This report tracks a search for the biaxial strain in the (001) plane that brings the mean nearest-neighbour distance of ZnAg (CsCl type) to 2.7345 Å within 0.0010 Å, using r2SCAN in VASP 6.6.1. The available settings are limited to -2, -1, 0, +1 and +2 %.

Run 1 at 0 % gives 2.7210 Å. The value so far is too low. Since stretching a crystal usually moves its atoms apart, the next run used +2 %, which gave 2.7339 Å. The target, 2.7345 Å, is met within tolerance. Search complete.